Which of the crystals that contain scandium has the wanted formation energy

Goal: among 14 crystals that contain scandium, find one whose formation energy is -1.261 eV/atom within 0.100 eV/atom. Calculations use PBEsol in GPAW, one crystal at a time. Earlier calculations provide the following values of volume per atom for the candidates.

```
candidate           volume per atom (Å³)
YScInN3 (Imm2)                      12.7
LaScSi2O7 (C2)                      12.7
Sc2CS (P3m1)                        19.4
Sc2InCu3O6 (C2/m)                   13.0
ScZn2Al3O8 (R-3m)                   10.1
Sc2PdSnO6 (P-6m2)                   12.4
MgScTe2I (I-4m2)                    33.7
ScNbGe2 (Amm2)                      17.4
Ba4Y2ScGaSe10 (Cm)                  28.3
Sc2SnPbO6 (R3)                      12.9
CuScO2 (P6_3/mmc)                   12.6
ScNbSiGeTe8 (Cm)                    27.1
ScTaFe (Fmmm)                       16.4
ScNbO4 (P-4m2)                      10.4
```

Earlier results for crystals that contain scandium show that a larger volume per atom mostly goes with a higher formation energy. This guides the choice.

The first candidate is CuScO2. Its formation energy comes out as -2.405 eV/atom. Too low. Next is Sc2CS, whose volume per atom is larger, at 19.4 Å³. The result is -0.889 eV/atom. The linear estimate is a volume per atom of about 17.7 Å³. The closest remaining candidate is ScNbGe2, at 17.4 Å³, which gives -0.467 eV/atom. For ScNbGe2, the value moved away from the target. The volume per atom does not explain everything, so we keep searching. Since the result is too high, the next candidate has a smaller volume per atom: YScInN3, at 12.7 Å³, giving -1.214 eV/atom. This crystal fits, and the search is done after four runs.